Problem: at which pressure does the density of CaMg3H8 (Immm) reach 1.560 g/cm³, within 0.009 g/cm³? Calculations with PBE+D3(BJ) in SIESTA 5.4.2 answer this. At settings other than 0, 1.5, 3, 4.5 and 6 GPa, no runs are possible.

The first run, at 0 GPa, gives 1.509 g/cm³. Next step: 3 GPa, chosen because the value is too low and pressure raises the density. This run gives 1.603 g/cm³.

A straight line through the last two runs reaches the target at about 1.6 GPa. The nearest available setting is 1.5 GPa, which gives 1.558 g/cm³. This is within the tolerance, so the search ends here.